**Tuning the bulk modulus of MoSi2 (I4/mmm) by pressure**

At which pressure does the bulk modulus of MoSi2 (I4/mmm) reach 202.5 GPa, within 3.0 GPa? This is determined by calculations with PET-OMAD-S in UPET. The available settings are limited to 0, 5, 10 and 15 GPa.

The search begins at 5 GPa, which gives 222.8 GPa. The value is above the target. A second run at 10 GPa is made to find the direction and gives 245.3 GPa. The linear estimate is about 0.5 GPa. Nearest setting: 0 GPa. Result: 200.9 GPa. The value is within the tolerance, and the search was stopped here, after three runs.